Using PBE in Quantum ESPRESSO, we look for the pressure at which Sr2MgWO6 (I4/m) has a band gap of 3.07 eV, give or take 0.01 eV. We can only run the calculation at 0, 5, 10 and 20 GPa.

The starting point is 0 GPa, with a result of 3.01 eV. A first run at the outermost setting gave a value that was too low. The only way to go from there is toward the other end, so we tried 5 GPa next and got 3.07 eV. That is inside the tolerance for a target of 3.07 eV, so we stop after two runs.